## Finding the biaxial strain in the (100) plane that gives Co2NiPtB4 (Pm) the wanted volume per atom

The goal is a volume per atom of 8.509 Å³, within 0.006 Å³, for Co2NiPtB4 (Pm). The setting to adjust is the biaxial strain in the (100) plane, and each run uses PET-OMat-S in UPET 0.3.1. You may choose from -1.5, -1, -0.5 and 0 %, and no other settings are possible.

A first calculation at 0 % yields 8.631 Å³. So far the result is too high, and it is known that stretching a crystal usually gives it more volume. The search therefore continues with −1 % and obtains 8.549 Å³. Taking a straight line through the last two points, the target falls at about −1.49 %. Running at the nearest setting, −1.5 %, gives 8.510 Å³. That is close enough to 8.509 Å³ to lie within the tolerance, so the search stops after three runs.